We want the biaxial strain in the (0001) plane that brings the density of MoN2 (P-6m2) to 7.182 g/cm³, with a tolerance of 0.010 g/cm³. To find it, we run calculations with PBEsol in Quantum ESPRESSO 7.5 at several settings. Only the settings 0, +0.75, +1.5 and +2.25 % are open to us, so we work with these.

Run one is at +2.25 % and yields 7.101 g/cm³. So far the result is too low. Here it helps that stretching a crystal usually lowers its density. Following that, we move to +0.75 %, which gives 7.272 g/cm³. The last two runs define a straight line that meets the target at around +1.54 %. At +1.5 %, the closest setting, we get 7.186 g/cm³. The result falls within the tolerance, so the search is finished after three runs.